The share of Li replaced by Na at which Li2O (antifluorite) attains a given volume per atom

The task is to find the share of Li replaced by Na that brings the volume per atom of Li2O (antifluorite) to 14.48 Å³, within 0.30 Å³, with PBE calculations in VASP. Runs could be performed at 0, 12.5, 62.5, 87.5 and 100 % and at no other settings.

Starting at 87.5 %, the result is 13.85 Å³. The value is too low, but one run cannot show the direction. A second run at 62.5 % gives 12.47 Å³. A linear estimate from the last two runs puts the target near 99 %. The closest setting available is 100 %, which gives 14.59 Å³. The target of 14.48 Å³ is met at 100 %, where the value is 14.59 Å³.

The table below summarizes every run, arranged in the sequence in which it was performed.

```
share replaced (%),volume per atom (Å³)
87.5,13.85
62.5,12.47
100,14.59
```